At which share of N replaced by As does the mean nearest-neighbour distance of AlIn2N3 (Cmc2_1) reach 2.1297 Å, within 0.0200 Å? PET-MAD-S 1.6 calculations in UPET answer this. Calculations are available only at 0, 33.3, 50, 83.3 and 100 %.

Run one, at 100 %: 2.5445 Å.

An extreme setting was tried first and returned a value above the target. The search continues on the one side left, with 83.3 %, which gives 2.3694 Å.

A straight line through the two latest results meets the target near 60 %, so the next run uses 50 % and gives 2.1716 Å.

The direction was right, the step too small. At 0 %, further along, the value is 2.0201 Å.

Drawing a straight line through the last two points puts the target near 36 %. At 33.3 %, the nearest available setting, the value is 2.1269 Å.

This is within the tolerance, so the search ends.